Problem: at which biaxial strain in the (010) plane does the strain normal to the plane of ZrO2 (P2_1/c) reach −0.6 %, to within 0.1 %? This is answered by calculations with PBEsol in VASP 6.6.1. We may carry out runs at -1.6, -0.8, +0.8 and +1.6 % and at no intermediate or additional settings.

The first run, at −1.6 %, gives 1.2 %.

The current result is too high. Given that a crystal that is stretched in a plane usually gets thinner across it, −0.8 % is the sensible next choice, and it yields 0.6 %.

Linearly, the target would lie at about +0.80 %. The closest setting available is +0.8 %. It gives −0.7 %.

This is within the tolerance of the target, so the search ends here.